The density of Si (Cmcm) should come to 2.19 g/cm³ (tolerance 0.01 g/cm³). The pressure is varied, and each setting is calculated with PET-MAD-S 1.6 in UPET. We can set up runs at 0, 2, 4, 6 and 8 GPa and at no other setting.

Run 1, at 8 GPa, yields 2.33 g/cm³. So far the value is too high. Known from physics: pressure raises the density. Next run uses 4 GPa and gives 2.24 g/cm³. On a linear estimate the target lies at about 1.8 GPa. The closest setting that can be run is 2 GPa: 2.19 g/cm³. Close enough to 2.19 g/cm³. Stopped after three runs.

In the order they were carried out, the runs were as follows.

| pressure (GPa) | density (g/cm³) |
|---|---|
| 8 | 2.33 |
| 4 | 2.24 |
| 2 | 2.19 |